Runs with PBE in VASP were carried out on BaTiO3 (P4mm) to find the biaxial strain in the (001) plane that gives a maximum zone-centre phonon frequency without LO shift of 560 cm⁻¹, within 3 cm⁻¹. For this question, results can be obtained at -1, 0, +1 and +2 % only.

A first run was made at 0 %, giving 579 cm⁻¹. As the value is too high and the direction could not yet be judged, a second run was carried out at +1 %. A value of 558 cm⁻¹ was obtained.

This agrees with the target of 560 cm⁻¹ within the tolerance. The search is therefore completed, after two runs. By interpolation between the runs, a value of exactly 560 cm⁻¹ is expected at about +0.90 %.